The question was which of 10 crystals that contain nitrogen had an effective hole mass of 0.359 mₑ, within 0.020 mₑ. The effective hole mass was calculated with PBEsol in CP2K, one candidate at a time. Earlier calculations had already given the minimum direct gap for every candidate. These values are collected below.

| candidate | minimum direct gap (eV) |
|---|---|
| GaAlN2 (C2) | 2.2 |
| HfCdN2 (P3m1) | 1.2 |
| YSc2InN4 (P2/m) | 0.7 |
| La3GeN3O2 (Fmm2) | 2.1 |
| ScGaN2 (R-3m) | 2.8 |
| Zr3N4 (I-43d) | 0.7 |
| YAl4BN6 (P3m1) | 2.5 |
| CaCN2 (R-3m) | 4.2 |
| YScIn2N4 (R-3m) | 1.9 |
| Sc4InN5 (I4/m) | 1.4 |

The selection was guided by earlier results for crystals that contain nitrogen, in which the effective hole mass was mostly larger where the minimum direct gap was larger.

The first crystal calculated was Sc4InN5. Its effective hole mass came out at 0.436 mₑ. The result exceeded the target, and a candidate with a smaller minimum direct gap was chosen, HfCdN2 at 1.2 eV. This gave 0.369 mₑ. This crystal was therefore the one sought, and the search ended after two runs.